## A worked example: the density of LaLuO3 (P2_1/m) as a function of the biaxial strain in the (100) plane

The task: find the biaxial strain in the (100) plane at which LaLuO3 (P2_1/m) has a density of 8.361 g/cm³, give or take 0.010 g/cm³. Calculations with PET-OMat-S+D3(BJ), run in UPET, will answer it. Keep in mind that runs can only be done at the following settings: -1.2, 0, +1.2 and +2.4 %.

To begin, a run at −1.2 % yields 8.534 g/cm³. So far the value is too high. Since stretching a crystal usually lowers its density, the next setting should lie on the side this points to, so we try +1.2 %. It gives 8.355 g/cm³. Here the result matches the target of 8.361 g/cm³ within the tolerance, and the search ends.